# Lattice parameter a of TaVO5 (Cmmm) as a function of pressure

The question is at which pressure the lattice parameter a of TaVO5 (Cmmm) comes to 7.242 Å to within 0.002 Å. It is answered by calculations with r2SCAN in the unnamed plane-wave code. Calculations can be carried out at the following settings only: 0, 1.5, 3, 4.5 and 6 GPa.

At 4.5 GPa the first result is 7.249 Å.

At this stage the result is too high, and pressure usually shortens the lattice parameters. Setting 6 GPa is therefore run next. It gives 7.242 Å.

With this result inside the tolerance, the search is concluded.